This part looks for the biaxial strain in the (001) plane that gives GaP (zinc blende) a density of 4.117 g/cm³, within 0.007 g/cm³. All runs use PBEsol in VASP 6.6.1. The settings we can compute are limited to -0.75, 0, +0.75 and +1.5 %.

To begin with, we calculate at 0 % and get 4.165 g/cm³.

So far the result is too high. We know that stretching a crystal usually lowers its density, and that points the search toward +0.75 %. The run with +0.75 % gave 4.132 g/cm³.

That moved in the right direction, though not far enough. The next run is at +1.5 %, further on, and gives 4.099 g/cm³.

The target of 4.117 g/cm³ lies between the results for +0.75 % and +1.5 %, which are neighbouring settings, but neither is within the tolerance. The closer one is +0.75 %, with 4.132 g/cm³. A straight line between the two results reaches the target at about +1.09 %.